Tuning the mean nearest-neighbour distance of GeSb2Te3Se (single layer) by share of Se replaced by S

The target is a mean nearest-neighbour distance of 2.897 Å for GeSb2Te3Se (single layer), with a tolerance of 0.002 Å. The share of Se replaced by S is varied between runs, each calculated with PBEsol in GPAW 26.7.0. At settings other than 0, 33.3, 66.7 and 100 %, no runs could be done.

A first run is made at 100 %. It gives 2.874 Å. At the outermost setting the first result falls short of the target. The remaining candidates all lie on one side of it, so 33.3 % follows, with the result 2.896 Å. The result 2.896 Å at 33.3 % lies within the tolerance. The search ends after two runs.